Biaxial strain in the (0001) plane and the effective electron mass of BaSrTi2O6 (R3m)

This part of the data set records a search for the biaxial strain in the (0001) plane that brings the effective electron mass of BaSrTi2O6 (R3m) to 0.881 mₑ, to within 0.020 mₑ, using calculations with PBE+U in SIESTA. The calculations start from crystal structures that had previously been relaxed with PBEsol. Because runs are possible only at -2, -1, 0 and +1 %, any setting outside this list lies beyond what the data set can address.

Starting at -2 %, the value obtained is 0.695 mₑ. The search began at one end of the settings, where the result turned out too low. Only one direction was left open after that, and the following run, at -1 %, gave 0.774 mₑ. A linear estimate from the last two runs places the target near +0.4 %, so the next run is made at the nearest available setting, 0 %. It yields 0.876 mₑ. This is within the tolerance of the target, so the search ended here after three runs.